Control of the biaxial strain in the (0001) plane to set the mean nearest-neighbour distance of CoNiSi4 (R-3m)

Objective: the biaxial strain in the (0001) plane at which CoNiSi4 (R-3m) has a mean nearest-neighbour distance of 2.3170 Å, to within 0.0009 Å. Method: vdW-DF-cx as implemented in SIESTA. Calculations are available only at the following settings: 0, +1, +2 and +3 %.

The first run, at 0 %, gives 2.3101 Å.

It is known that stretching a crystal usually moves its atoms apart. As the value so far is too low, the search moves to +1 %, which gives 2.3164 Å.

This lies within the tolerance, and the search ends.